Which of these 9 crystals that contain nitrogen has a shear modulus of 143 GPa, to within 4 GPa? We work through them one at a time with PET-OMAD-S in UPET 0.3.1. From earlier calculations we already know the volume per atom of every candidate. Here they are:

```json
[
  {"candidate": "Al2Ga2P3N (Amm2)", "volume per atom (Å³)": 17.6},
  {"candidate": "Li2PbPN (P4/mmm)", "volume per atom (Å³)": 15.2},
  {"candidate": "ZrMo3C2N2 (P-3m1)", "volume per atom (Å³)": 10.7},
  {"candidate": "Y2Sc6AlInN10 (P1)", "volume per atom (Å³)": 11.7},
  {"candidate": "Y9ScIn2N12 (C2/m)", "volume per atom (Å³)": 13.7},
  {"candidate": "Zr3InN4 (Pm-3m)", "volume per atom (Å³)": 12.1},
  {"candidate": "Zr3Hf2N5 (R-3m)", "volume per atom (Å³)": 11.6},
  {"candidate": "B2PN (R3m)", "volume per atom (Å³)": 8.7},
  {"candidate": "Zr5HfAl2N2 (Amm2)", "volume per atom (Å³)": 17.0}
]
```

For crystals that contain nitrogen, earlier results show a shear modulus that is mostly lower where the volume per atom is larger. We let this guide which candidate to try.

We start with ZrMo3C2N2, which gives 161 GPa. The result is above the target. We move to a larger volume per atom and pick Zr3Hf2N5 (11.6 Å³), which gives 142 GPa. That meets the target of 143 GPa within the tolerance, and the search stops here.